Suppose we want the density of Y2CuO4 (I4/mmm) to be 6.15 g/cm³, give or take 0.01 g/cm³. What pressure is needed? Calculations with PBEsol, using VASP 6.6.1, will tell us. Each calculation has to use one of the settings listed here: 0, 2, 4, 6 and 8 GPa.

The first run, at 2 GPa, gives 6.07 g/cm³.

So far the value is too low. Since pressure raises the density, the next setting to try is 4 GPa, which gives 6.15 g/cm³. This is within the tolerance, so the search ends here.